Which of 11 crystals of space group P-1 has a mean nearest-neighbour distance of 1.5594 Å, within 0.0300 Å? The mean nearest-neighbour distance is calculated with SevenNet-l3i5+D3(BJ) in SevenNet, one candidate at a time. For all candidates, the mean atomic mass is known in advance:

| candidate | mean atomic mass (u) |
|---|---|
| Hf2N2O | 80.2 |
| Ca4HfSn3O12 | 44.3 |
| Mg2B2O5 | 16.7 |
| NaAs3H2O9 | 26.3 |
| CuH2SO5 | 19.7 |
| Hf2SiSnO8 | 52.6 |
| Al2PO5 | 20.6 |
| SnH22C16Br6N2F2 | 17.9 |
| MoTe4Br | 114.4 |
| Zr2HfTiO8 | 44.7 |
| K2AgAuO4 | 55.9 |

The choice of candidate rests on a trend from earlier results for crystals of space group P-1. Those with a higher mean atomic mass mostly show a larger mean nearest-neighbour distance.

Starting with CuH2SO5, the mean nearest-neighbour distance comes out as 1.3770 Å. The result is too low. With a higher mean atomic mass of 26.3 u, NaAs3H2O9 is next and gives 1.5688 Å. The match is within the tolerance, so the search over crystals is complete.